Problem: find the biaxial strain in the (001) plane for which the volume per atom of Al2In2CdHgO8 (Pm) is 12.11 Å³, within 0.02 Å³. Method: calculations with PET-OMAD-S, carried out in UPET. Calculations can only be carried out at the following settings: -2.4, -1.6, -0.8 and 0 %.

At 0 %, the first calculation gives 12.34 Å³. It is known that stretching a crystal usually gives it more volume. Since the value so far is too high, this points the search toward -1.6 %, and that setting gives 12.11 Å³. No more runs are needed, since this result is within the tolerance of the target.